A search through films that contain phosphorus for a wanted value of ionisation energy

Calculations with PBEsol+D3 in GPAW 26.7.0, one candidate at a time, are used to find which of 10 films that contain phosphorus has an ionisation energy of 5.18 eV, within 0.01 eV. A relaxation with PBEsol preceded these calculations and provided the crystal structures.

The table below lists the band gap for each candidate, taken from earlier calculations.

```json
[
  {"candidate": "Al4As3P(10-10)", "crystal structure": "–", "film": "14 Å, P at the surface", "band gap (eV)": 1.51},
  {"candidate": "Al3Sb2P(100)", "crystal structure": "Imm2", "film": "10.5 Å", "band gap (eV)": 0.60},
  {"candidate": "Ga2InP3(11-20)", "crystal structure": "P3m1", "film": "5.9 Å", "band gap (eV)": 0.44},
  {"candidate": "In3SbAsP(010)", "crystal structure": "Cm", "film": "8.7 Å", "band gap (eV)": 0.97},
  {"candidate": "AlGaPN(11-20)", "crystal structure": "P3m1", "film": "7.0 Å", "band gap (eV)": 1.09},
  {"candidate": "Al2InAsP2(11-20)", "crystal structure": "P3m1", "film": "10.0 Å", "band gap (eV)": 0.92},
  {"candidate": "ZnSnP2(110)", "crystal structure": "I-42d", "film": "4.0 Å", "band gap (eV)": 1.11},
  {"candidate": "Cd2PI(11-20)", "crystal structure": "P3m1", "film": "4.3 Å", "band gap (eV)": 2.25},
  {"candidate": "AlGaAsP(010)", "crystal structure": "Pmc2_1", "film": "20.4 Å", "band gap (eV)": 0.95},
  {"candidate": "Ga5As3P2(010)", "crystal structure": "Cm", "film": "3.9 Å", "band gap (eV)": 1.64}
]
```

For films that contain phosphorus, earlier results suggest that the ionisation energy tends to be higher when the band gap is larger. We let this guide the search.

Starting with AlGaPN(11-20), we find an ionisation energy of 5.36 eV.

We are above the target, so we move to Al3Sb2P(100), with a smaller band gap of 0.60 eV. Its result is 5.14 eV.

The value falls short, which points to a crystal with a larger band gap. For AlGaAsP(010) (band gap 0.95 eV) the calculation yields 5.17 eV.

This is within the tolerance: AlGaAsP(010) gives 5.17 eV, and we stop after three runs.